### Which value of the share of Te replaced by Se gives BiSbTe3 (R3m) the required mean nearest-neighbour distance

Let us find the share of Te replaced by Se at which BiSbTe3 (R3m) reaches a mean nearest-neighbour distance of 2.842 Å, to within 0.010 Å. We try settings one at a time, calculating each with GPAW at the LDA level. Keep in mind that results can be obtained for 0, 33.3, 66.7 and 100 % only, so those are the settings we can check.

At 33.3 %, the first calculation gives 2.965 Å. Too high so far. To see which way the value moves, we make a second run at 100 %, which gives 2.838 Å.

That is within the tolerance of the target, so no further runs are needed. An interpolation between the runs shows that exactly 2.842 Å would come at about 97.9 %.